The biaxial strain in the (001) plane is to be found at which ZnCdFeNi (Pmm2) has a maximum atomic spin moment of 2.76 μB, within 0.01 μB. Calculations are done with revPBE in SIESTA. Structures were relaxed beforehand with PBE, not with the method used here. Runs are restricted to the settings -2.4, -1.2, 0, +1.2 and +2.4 %.

A first run at 0 % gives 2.73 μB. This lies below the target. For a second point, the run at +1.2 % gives 2.76 μB. This is within the tolerance of the target, and the search ends.